**Locating a desired volume per atom among crystals with the rock-salt structure**

Among 16 crystals with the rock-salt structure, one with a volume per atom of 37.1 Å³, within 1.0 Å³, was sought by calculating candidates in sequence with the unnamed code and RPBE.

The search draws on the known mean atomic mass of each candidate, given in this table.

| candidate | mean atomic mass (u) |
|---|---|
| SnSb | 120.23 |
| YN | 51.46 |
| NiO | 37.35 |
| LiH | 3.97 |
| AlN | 20.49 |
| HgS | 116.33 |
| SrO | 51.81 |
| PbTe | 167.40 |
| FeO | 35.92 |
| NbCu | 78.23 |
| TiC | 29.94 |
| YSb | 105.33 |
| SnTe | 123.16 |
| InTe | 121.21 |
| TiH | 24.44 |
| LaSe | 108.94 |

Earlier results show a tendency among crystals with the rock-salt structure: a higher mean atomic mass mostly goes with a larger volume per atom. This served as a guide for the choice.

1. I began with YSb, which gave 30.7 Å³.
2. The value was too low. SnTe has a higher mean atomic mass (123.16 u) and gave 34.0 Å³.
3. This is too low, so I turned to a crystal with a higher mean atomic mass: PbTe, whose mean atomic mass is 167.40 u. It gave 36.9 Å³.

Its value matches the target of 37.1 Å³ within the tolerance, so this is the crystal I was looking for.